### Screening crystals of three elements by minimum direct gap

Problem: which of 11 crystals of three elements has a minimum direct gap of 2.56 eV, within 0.10 eV? The minimum direct gap is calculated with r2SCANh in VASP 6.6.1, one candidate at a time. The geometries come from an earlier relaxation with r2SCAN. For each candidate, the mean atomic mass is already available:

```
candidate	structure	mean atomic mass (u)
TiWO5	Pm	45
LiCdSb	P6_3mc	80
LiMgSb	P6_3mc	51
Al4PN3	Pm	23
In2SeS2	Imm2	75
La2TiO5	Pnma	51
MgCdSe2	P-4m2	74
In3AsP2	I-4m2	80
In3Sb2As	I-4m2	110
ZrTiO4	R-3m	34
Rb2SnCl6	Fm-3m	56
```

Within crystals of three elements, earlier results show that candidates with a higher mean atomic mass mostly have a smaller minimum direct gap. The next candidate is chosen accordingly. La2TiO5 is calculated first and gives 4.89 eV. The value is above the target. The next candidate, LiCdSb, has a higher mean atomic mass of 80 u and yields 0.93 eV. A line through the last two points meets the target at a mean atomic mass of about 68 u. MgCdSe2, with 74 u, lies closest and yields 2.59 eV. This crystal meets the target 2.56 eV within the tolerance, so it is the one sought. The search ends after three runs.